### The biaxial strain in the (001) plane at which ScGaN2 (P4/mmm) reaches a set volume per atom

The target is a volume per atom of 11.182 Å³ for ScGaN2 (P4/mmm), with a tolerance of 0.030 Å³. The setting varied is the biaxial strain in the (001) plane. Each run uses PBE in ABINIT. Calculations are available only at 0, +1.5, +3 and +4.5 %.

The first run is at 0 %. It gives 10.772 Å³. A result that is too low calls for a change of setting. The change is chosen because stretching a crystal usually gives it more volume. +3 % is taken next. It yields 11.170 Å³. The result at +3 %, 11.170 Å³, meets the target. No further run is needed.